At which pressure does the Fermi velocity of In2Au (antifluorite) reach 11.82 ×10⁵ m/s, within 0.04 ×10⁵ m/s? We answer this with WC+SOC calculations in Elk 10.4.9. All crystals entered the calculations in structures previously relaxed with PBEsol. We can run the calculation at 0, 2, 4 and 8 GPa, but not at any other setting.

A first run at 0 GPa yields 10.98 ×10⁵ m/s. Run one was made at the edge of the available settings. Its value was too low, which leaves settings on one side only. Setting 2 GPa comes next and gives 11.10 ×10⁵ m/s. Right direction, not far enough: we move on to 4 GPa and obtain 11.29 ×10⁵ m/s. A linear estimate from the last two runs puts the target near 9.6 GPa. We run at 8 GPa, the closest available setting, and obtain 11.83 ×10⁵ m/s. This is within the tolerance, so the search stops here.